Here the task is to find, among 9 sheets that contain hafnium, a crystal with a band gap of 2.446 eV, within 0.100 eV. The band gap is calculated in Quantum ESPRESSO 7.5 with PBEsol, candidate by candidate.

From earlier calculations, the mean nearest-neighbour distances of the candidates are as follows.

```
candidate   mean nearest-neighbour distance (Å)
Hf2BrN2F                                  2.273
HfSnO3                                    2.096
Hf2GeSnO6                                 2.049
ZrHfS6                                    2.331
HfGeO3                                    2.012
Hf2VSe6                                   2.570
HfNbSe4                                   2.607
HfTeSe                                    2.722
HfSn2Se3S3                                2.579
```

Since earlier results for sheets that contain hafnium mostly pair a larger mean nearest-neighbour distance with a smaller band gap, the candidates are chosen accordingly. The first candidate is HfSn2Se3S3, whose band gap comes out as 0.372 eV. Since the value is too low, Hf2BrN2F is chosen next for its smaller mean nearest-neighbour distance of 2.273 Å. It yields 2.460 eV. This crystal meets the target, and the search ends after two runs.